## Finding the share of Bi replaced by Sb that gives Bi2TeSe2 (single layer) a chosen film height

The question is which share of Bi replaced by Sb gives Bi2TeSe2 (single layer) a film height of 7.259 Å, with a tolerance of 0.003 Å. Runs with PBE in GPAW settle it. The calculations cover only the settings 0, 25, 50, 75 and 100 %.

We begin at 75 % and obtain 7.250 Å. We are below the target but cannot yet tell which way to move, so we calculate at 100 % as well. This gives 7.166 Å. Moving the wrong way on the last step, we switch to 50 %, on the other side, and find 7.267 Å. Both 50 % and 75 %, two adjacent settings, miss the tolerance, although their results enclose the target 7.259 Å. The best available choice is 50 %, with 7.267 Å. Linear interpolation between the two results gives about 62 % as the point where the target lies.